For Mg5ZnO6 (Cmmm), the question was which pressure would bring the density to 4.354 g/cm³, within 0.010 g/cm³. Runs with PBEsol in VASP were made to settle it. Runs could be carried out only at 0, 4, 8 and 12 GPa, so the search was restricted to these settings.

The first run, at 4 GPa, gave 4.260 g/cm³. The result so far was too low. Since pressure raises the density, the next run used 8 GPa, which gave 4.351 g/cm³. The result was close enough to 4.354 g/cm³, within the tolerance, and the search stopped here.